Calculations with rSCAN, carried out in GPAW 26.7.0 for one candidate after another, are used to find which of 12 crystals that contain aluminium has a band gap of 0.862 eV within 0.200 eV. The crystal structures had been relaxed beforehand with PBE. The table below lists the mean atomic mass of each candidate, which is already known.

```
candidate          mean atomic mass (u)
AlCuTe2 (R-3m)                     86.4
Al2Ga2Sb3As (C2)                   79.2
AlGa6InN8 (P-42m)                  42.0
Al5BP6 (Cm)                        27.6
AlCo (CsCl type)                   43.0
AlGaSbAs (Pmm2)                    73.3
LaLuAl2O6 (R3)                     46.4
Al2O3 (R3m)                        20.4
Al2CuAgS4 (I-4)                    44.2
GaAlSb2 (P-4m2)                    85.1
Al2GaN3 (P3m1)                     27.6
AlInCu2O4 (P-3m1)                  41.6
```

Within crystals that contain aluminium, earlier results show the band gap mostly falling as the mean atomic mass rises, so that a higher mean atomic mass points to a smaller band gap. This guides the selection.

Calculated first, Al5BP6 has a band gap of 1.315 eV. With the last value too high, AlInCu2O4 is taken next, as its mean atomic mass (41.6 u) is higher. The calculation yields 0.869 eV. Since this falls within the tolerance, the search is complete and this crystal is the answer.